## Selecting from crystals that contain zinc by maximum atomic spin moment

The maximum atomic spin moment is to be 5.95 μB, within 0.30 μB, for one of 11 crystals that contain zinc. Candidates are calculated singly with PBEsol, using the unnamed code. From earlier calculations, the volumes per atom of the candidates are as follows.

| candidate | structure | volume per atom (Å³) |
|---|---|---|
| Eu6ZnIn | P-6m2 | 30.05 |
| Sc2Zn4FeGe2 | I4/mmm | 16.41 |
| TbYZn4 | P6/mmm | 19.24 |
| ZnCdCu2O4 | Pmm2 | 10.32 |
| ZnFe2Co4Si | P4/mmm | 10.84 |
| ZnNi2O4 | I4_1/a | 9.68 |
| TiZnAu6 | P4/mmm | 16.58 |
| KEuZn5Pd5 | Cmm2 | 17.61 |
| Zn2Cu5O7 | C2/m | 9.29 |
| ZnNi2O4 | spinel | 9.67 |
| ZnNiO2 | P-4m2 | 11.24 |

In earlier results for crystals that contain zinc, the volume per atom and maximum atomic spin moment mostly rise together, a larger volume per atom going with a larger maximum atomic spin moment. This shapes the choice.

The first candidate is TiZnAu6. Its maximum atomic spin moment comes out at 0.00 μB.

Below target, so the next candidate has a larger volume per atom. This is Eu6ZnIn, at 30.05 Å³, giving 6.99 μB.

Too high. We therefore take TbYZn4, whose volume per atom is smaller (19.24 Å³), and obtain 5.95 μB.

That is close enough to the target, so this crystal is the answer.